### Finding a target band gap among crystals of space group P3m1

The task: among 12 crystals of space group P3m1, find one with a band gap of 2.57 eV, within 0.09 eV. Each candidate is calculated in turn with HSE06@PBE in GPAW 26.7.0. All structures come from an earlier relaxation with PBEsol.

The table lists the known mean atomic mass of each candidate:

```
candidate   mean atomic mass (u)
Mg3Zn3SeS5                    42
RbAu3PI                      139
ZnBeSe2                       58
AlGa5In2P8                    53
Mg3CdS4                       39
Mg4TeSe3                      58
GaIn5P6                       69
ZnBeTe2                       82
ZnBeS2                        35
LiAlS2                        25
LaYSe3                        93
Zn3Cd3SeS5                    64
```

For crystals of space group P3m1, earlier results help. When the mean atomic mass is higher, the band gap is mostly smaller. The choice follows this trend.

Candidate one is AlGa5In2P8. Its calculated band gap is 1.49 eV.

Below target, so the search turns to a lower mean atomic mass. LiAlS2 has 25 u and gives 2.63 eV.

It meets the tolerance. This crystal is the answer, found after two runs.